## Finding the strain along [1-100] under uniaxial stress that gives GeO2 (P3_121) the wanted volume per atom

Using r2SCAN in the unnamed code, I search for the strain along [1-100] under uniaxial stress at which the volume per atom of GeO2 (P3_121) equals 13.504 Å³, within 0.010 Å³. The settings at which I am able to carry out runs are -1.6, -0.8, 0, +0.8 and +1.6 %.

I start with a run at 0 % and obtain 13.588 Å³. My result is too high at this point. Since stretching a crystal usually gives it more volume, the next setting should be -0.8 %. It gives 13.529 Å³. The last step went the right way but not far enough, so I go further, to -1.6 %. It gives 13.468 Å³. I have to stop here without a setting that works. The target, 13.504 Å³, falls between the results for -1.6 % and -0.8 %, and these are adjacent settings. The nearer result belongs to -0.8 % (13.529 Å³). Linear interpolation gives about -1.13 % for the target.